Which of 9 crystals that contain lithium has an elastic constant C11 of 241.1 GPa, within 7.0 GPa? We calculate the elastic constant C11 one candidate at a time with MACE-MPA-0 in MACE 0.3.16.

We already have the volume per atom for all candidates from earlier calculations. Here they are:

```
candidate   structure  volume per atom (Å³)
Na3LiBr4        P-43m                33.577
Li3Ag3AsP        P3m1                17.212
LiMgPt4           P-6                15.192
LiScO2       P4_12_12                13.317
Li2TaNbO6        P4/m                11.724
Li4InAu2Sn        R3m                17.431
NaLiNi4O6       P-3m1                 9.623
LiTiO3           P4mm                11.950
LiCdPtSn        F-43m                17.893
```

Past results for crystals that contain lithium point the way: a larger volume per atom has mostly come with a lower elastic constant C11, and the choice follows from that.

To start, we calculate Li4InAu2Sn and get 101.7 GPa.

Too low a value calls for a smaller volume per atom. The candidate NaLiNi4O6, with 9.623 Å³, is calculated next and gives 243.7 GPa.

That matches the target of 241.1 GPa, and the search ends after two runs.